Target: an electron affinity of 3.1 eV (tolerance 0.1 eV) among 11 films with (100) faces. I run HSE03 in VASP on one candidate after another. Before these calculations I had relaxed all crystal structures with PBE.

The band gap of every candidate is known from earlier calculations. I list them here.

\begin{tabular}{lrrr}
\hline
candidate & crystal structure & film & band gap (eV) \\
\hline
SiGeO4(100) & Cmmm & 12.3 Å & 3.99 \\
SiGe2(100) & I-4m2 & 8.0 Å, H-capped & 1.72 \\
Li3AgBrCl3(100) & I4mm & 7.8 Å & 4.04 \\
CdBiS2Br(100) & C2/m & 13.2 Å & 1.35 \\
Pb3TeSe2(100) & Immm & 12.8 Å & 1.38 \\
SiGe(100) & Pmma & 9.9 Å, H-capped & 1.58 \\
Zr3Hf2O10(100) & – & 9 Å, Hf at the surface & 4.24 \\
HfTiO4(100) & I-4m2 & 7.8 Å & 4.24 \\
Sc2GeTe2Se2(100) & Imm2 & 5.7 Å & 1.13 \\
SrSnN2(100) & P4/nmm & 6.0 Å & 0.22 \\
ZrO2(100) & P4\_2/nmc & 9.1 Å & 4.05 \\
\hline
\end{tabular}

For films with (100) faces, earlier results suggest that the electron affinity is mostly smaller where the band gap is larger. I pick candidates on that basis.

I begin with ZrO2(100) and get 1.8 eV.

Below target, so I go to SiGe2(100), with a smaller band gap of 1.72 eV, and get 3.1 eV.

This is the crystal sought. Search finished after two runs.